**Pressure and the volume per atom of Al2PN (P3m1)**

Calculations with r2SCAN in VASP were used to find at which pressure the volume per atom of Al2PN (P3m1) came to 14.3 Å³, within 0.1 Å³. Only 0, 2.5, 5 and 7.5 GPa were available as settings for the runs.

The first calculation was done at 7.5 GPa and gave 14.1 Å³. The value so far was too low. Since pressure lowers the volume per atom, the next run used 2.5 GPa, which gave 14.7 Å³.

From the last two runs, a linear estimate placed the target near 5.8 GPa. The closest setting that could be used was 5 GPa, where the value was 14.4 Å³. That value was close enough to 14.3 Å³, and the search stopped there, having taken three runs.